Search over pressure for a target density of LaAgSO (P3m1)

The target was a density of 5.75 g/cm³, within 0.01 g/cm³, for LaAgSO (P3m1), to be reached by choosing the pressure. The calculations were done with PBEsol in SIESTA. Runs were possible only at 0, 0.5, 1 and 1.5 GPa.

The search began at 0 GPa, which gave 5.65 g/cm³. The value so far was too low. Since pressure raises the density, the next run used 0.5 GPa, which gave 5.69 g/cm³. The last step went the right way but not far enough, so the next run was at 1 GPa, further on. It gave 5.72 g/cm³. A linear estimate from the last two runs put the target at about 1.50 GPa, so the next run was at 1.5 GPa, the closest setting available. It gave 5.75 g/cm³. The result matched the target of 5.75 g/cm³ within the tolerance, and no further runs were made.